### Finding the number of layers that gives B4PN3 (R-3m) a chosen minimum direct gap

For B4PN3 (R-3m), we search for the number of layers that brings the minimum direct gap to 3.117 eV, accepting any result within 0.030 eV. All runs use PBE+D3 in VASP. Before these calculations, all structures were relaxed with a different method, r2SCAN+D3(BJ). Runs are available at 1, 2, 3 and 5 layers and at no other settings.

A first calculation at 1 layer returns 3.373 eV.

With the first run at a limit of the range and its value too high, the remaining choices all lie on one side. The run at 2 layers yields 3.123 eV.

The result is close enough to the target of 3.117 eV, and no further runs are needed.